## A search of crystals of three elements for a given minimum direct gap

The target is a minimum direct gap of 1.3 eV, within 0.1 eV. The candidates are 9 crystals of three elements. They are calculated one after the other with LDA in GPAW. Structure relaxation was done separately, with HSE06. Already known for all candidates is the mean atomic mass, listed here:

| candidate | mean atomic mass (u) |
|---|---|
| Ta3NbO10 (Cm) | 56.8 |
| SiC2N4 (Pn-3m) | 15.4 |
| SrCN2 (R-3m) | 31.9 |
| Pb3TeSe2 (P2/m) | 151.2 |
| Sc5GaN6 (C2/m) | 31.5 |
| CuInS2 (R-3m) | 60.6 |
| AlAgTe2 (I-42d) | 97.5 |
| CdSiP2 (I-42d) | 50.6 |
| GaAlP2 (P3m1) | 39.7 |

Earlier results for crystals of three elements show that a higher mean atomic mass mostly goes with a smaller minimum direct gap. This guides the choice among these candidates.

First comes CuInS2. The calculated minimum direct gap is 0.9 eV. Too low. Next comes CdSiP2, whose mean atomic mass is lower at 50.6 u. Its result is 1.2 eV. This crystal meets the target. No further candidates are needed.